We sought the pressure at which the change in volume per atom of AlGa2BN4 (P3m1) reaches -1.0 %, within 0.1 %, using MACE-MPA-0 calculations in MACE. Only the settings 2, 4, 6 and 8 GPa can be computed.

The starting point was 6 GPa, which gave -2.9 %. The result fell short of the target. A second run at 8 GPa was needed to see which way to move, and it gave -3.8 %. A linear estimate from the last two runs places the target near 1.8 GPa. We used the nearest available setting, 2 GPa, and obtained -1.0 %. This lies within the tolerance of the target value. No further runs are needed.